# Finding the right effective hole mass among crystals of three elements

We look for a crystal with an effective hole mass of 0.360 mₑ, within 0.020 mₑ, among 10 crystals of three elements, calculating one candidate after another with r2SCAN+D3(BJ) in GPAW. Before any of these values were calculated, the structures were relaxed using PBE+D3(BJ).

Earlier calculations already give the band gap of each candidate, as the table below shows.

| candidate | structure | band gap (eV) |
|---|---|---|
| SiAsCl | Ima2 | 1.272 |
| HgPbTe2 | R3m | 0.420 |
| GaInSe2 | Pm | 0.851 |
| GaInS2 | Pm | 1.418 |
| Ga3InS4 | P3m1 | 1.671 |
| Sn2Se3S | P-3m1 | 0.806 |
| Ga2TeSe | P-6m2 | 0.561 |
| Sn3SeS5 | P3m1 | 1.081 |
| CdHgBr4 | P-4m2 | 2.160 |
| Ga2TeSe | P6_3mc | 0.696 |

Previous results for crystals of three elements suggest a useful rule: where the band gap is larger, the effective hole mass is mostly larger too. The search makes use of this.

1. For Ga2TeSe (P-6m2), the first crystal calculated, the effective hole mass is 0.173 mₑ.
2. The result falls short, pointing to a crystal with a larger band gap. We take GaInSe2, at 0.851 eV, and obtain 0.222 mₑ.
3. Joining the last two results with a straight line gives a band gap of about 1.668 eV for the target, and among the remaining crystals Ga3InS4 (1.671 eV) lies nearest. Its result is 0.410 mₑ.
4. A linear estimate from the two latest results places the target at about 1.453 eV in band gap. GaInS2, at 1.418 eV, is the closest remaining candidate, giving 0.369 mₑ.

That settles it: this is the crystal that meets the target of 0.360 mₑ.